## Searching among crystals that contain platinum for a prescribed mean nearest-neighbour distance

This section follows a search among 10 crystals that contain platinum for a mean nearest-neighbour distance of 2.665 Å, within 0.010 Å, in which the candidates are calculated one at a time with PBE in VASP 6.6.1.

The mean atomic mass is already known for every candidate and is listed in the table below.

| candidate | structure | mean atomic mass (u) |
|---|---|---|
| FePt2Ir | Heusler | 160 |
| Fe2PdPt | I4/mmm | 103 |
| FeNiPt2 | Pmmm | 126 |
| PtGeSb2TeSe4 | Cm | 106 |
| Cu3Pt7 | C2 | 156 |
| MnCoPt | P3m1 | 103 |
| PdPt | C2/m | 151 |
| AlPt3 | Cu3Au type | 153 |
| MgPtSb | half-Heusler | 114 |
| Cu3Pt2 | P6_3/mmc | 116 |

Earlier results for crystals that contain platinum show that those with a higher mean atomic mass mostly have a larger mean nearest-neighbour distance as well, and this guides the choice among the candidates. We begin with Cu3Pt7, for which the calculation gives 2.701 Å. Since the result exceeds the target, we turn to a lower mean atomic mass and take AlPt3, with 153 u, which gives 2.770 Å. That AlPt3 moves the result away from the target runs against the rule of thumb and indicates that more than the mean atomic mass is involved. The search continues from here. As the last result is too high, we move to FeNiPt2, whose mean atomic mass is lower at 126 u, and obtain 2.664 Å. This meets the target 2.665 Å within the tolerance, and the search among the crystals concludes after three runs.